**On the biaxial strain in the (010) plane at which Zn2Pb4Te5Se (Pm) attains a set mean nearest-neighbour distance**

The biaxial strain in the (010) plane is to be found at which Zn2Pb4Te5Se (Pm) has a mean nearest-neighbour distance of 2.8425 Å, within 0.0004 Å. Calculations are done with PBE in VASP. The available settings are limited to -2.4, -1.6, -0.8 and 0 %.

The first run is made at -2.4 %. Result: 2.8401 Å. So far the result is too low. It is known that stretching a crystal usually moves its atoms apart. The next setting was therefore -1.6 %, which gave 2.8423 Å. This is close enough to the target. The search was completed in two runs.